Selection by band gap among crystals that contain magnesium

Target: a band gap of 1.793 eV within 0.060 eV, among 8 crystals that contain magnesium. Each candidate is calculated in turn with LDA in GPAW. Structures had been relaxed with HSE06 before these calculations. Already known for all candidates is the mean atomic mass:

| candidate | mean atomic mass (u) |
|---|---|
| MgCd5S6 (Cm) | 65 |
| Mg2ZnAs2 (P3m1) | 53 |
| Mg5TeS4 (I4/m) | 38 |
| MgGa2SiAs4 (I-42m) | 61 |
| MgVO3 (Cmcm) | 25 |
| MgC2 (P4_2/mnm) | 16 |
| Mg4ZnHgAs4 (P3m1) | 66 |
| Ca7MgC16 (Fmmm) | 21 |

Among crystals that contain magnesium, those with a higher mean atomic mass have mostly had a smaller band gap in earlier results, and the choice of candidates follows this. The search starts with Mg4ZnHgAs4, whose band gap comes out as 0.000 eV. To bring the value up, Ca7MgC16 with a lower mean atomic mass (21 u) is calculated next: 1.772 eV. The value falls inside the tolerance, so the search stops with this crystal.